# Searching crystals that contain yttrium for a chosen maximum zone-centre phonon frequency without LO shift

We had 12 crystals that contain yttrium and wanted one with a maximum zone-centre phonon frequency without LO shift of 719.66 cm⁻¹, give or take 20.00 cm⁻¹. Each candidate took its own LDA calculation in GPAW, one after the other.

Here is the mean nearest-neighbour distance for each candidate, as known from earlier calculations.

\begin{tabular}{lrr}
\hline
candidate & structure & mean nearest-neighbour distance (Å) \\
\hline
YMg & CsCl type & 3.21 \\
YAlO3 & P3m1 & 1.95 \\
YN & rock salt & 2.40 \\
CaYGeH & P-6m2 & 2.45 \\
YPb3 & Cu3Au type & 3.35 \\
YRh & CsCl type & 2.90 \\
YTaO4 & I-4m2 & 1.99 \\
KYAl8 & C2/m & 2.70 \\
Y2Ni2SiTe & R3m & 2.56 \\
Y3PbC & Pm-3m & 2.60 \\
YGa2 & P6/mmm & 2.63 \\
NaYF4 & R-3m & 2.21 \\
\hline
\end{tabular}

The choice was guided by earlier results for crystals that contain yttrium, where those with a larger mean nearest-neighbour distance mostly had a lower maximum zone-centre phonon frequency without LO shift.

1. We picked Y2Ni2SiTe to start with, and it came out at 282.75 cm⁻¹.
2. It was too low, so we went for a crystal with a smaller mean nearest-neighbour distance. That was YTaO4, at 1.99 Å, and it came out at 722.53 cm⁻¹.

That matched 719.66 cm⁻¹, which made this the crystal we had been after.